## Search for a specified ionisation energy among films that contain selenium

Among 11 films that contain selenium, a crystal with an ionisation energy of 5.62 eV within 0.06 eV is sought. The ionisation energy is obtained for one candidate after another from PBE calculations in CP2K 2026.2. Structural relaxation was carried out in advance with PBEsol, not with the method used for the values reported here. Values of the band gap from earlier calculations are available for all candidates and are tabulated below.

| candidate | crystal structure | film | band gap (eV) |
|---|---|---|---|
| Pb4TeSe2S(110) | P4mm | 6.1 Å | 1.05 |
| ZnHgSeS(11-20) | R3m | 6.1 Å | 1.35 |
| Sn4PbSe5(100) | I4/mmm | 4.2 Å | 1.17 |
| Sc2TeSe2(100) | I-4m2 | 4.1 Å | 1.27 |
| Pb2SeS(10-10) | R-3m | 4.9 Å | 1.15 |
| Cd3Hg3TeSe2S3(10-10) | P31m | 19.3 Å | 0.46 |
| Sn2TeSe(11-20) | R-3m | 8.6 Å | 0.53 |
| Zn3SeS2(11-20) | P3m1 | 5.8 Å | 2.26 |
| Cd5Se2S3(11-20) | R3m | 4.2 Å | 2.12 |
| Ge4TeSeS2(010) | Cm | 9.9 Å | 0.68 |
| LaCuSeO(100) | P4/nmm | 4.0 Å | 1.21 |

The selection relies on a trend seen in earlier results for films that contain selenium: those with a larger band gap mostly have a higher ionisation energy. The initial candidate is Pb2SeS(10-10), which gives 4.66 eV. With the result too low, a candidate with a larger band gap is selected, namely Cd5Se2S3(11-20) at 2.12 eV. It yields 5.89 eV. The result lies above the target, so ZnHgSeS(11-20) is taken next because of its smaller band gap of 1.35 eV. It gives 5.66 eV. This is the crystal in question, and no further candidates are examined.